The task is to find the pressure at which the longitudinal speed of sound of TaC (rock salt) reaches 6.70 km/s, within 0.01 km/s. PBEsol calculations in VASP provide the answer. We can run calculations only at 0, 2.5, 5 and 7.5 GPa.

The first run, at 0 GPa, gives 6.68 km/s. The first run takes the outermost setting and undershoots the target. With settings available on one side only, 2.5 GPa comes next and produces 6.74 km/s. The available settings do not include one that hits the target. Settings 0 GPa and 2.5 GPa are adjacent and their results enclose 6.70 km/s, but both miss the tolerance. Setting 0 GPa gives the closer value, 6.68 km/s. A straight line through the two results crosses the target at about 0.8 GPa.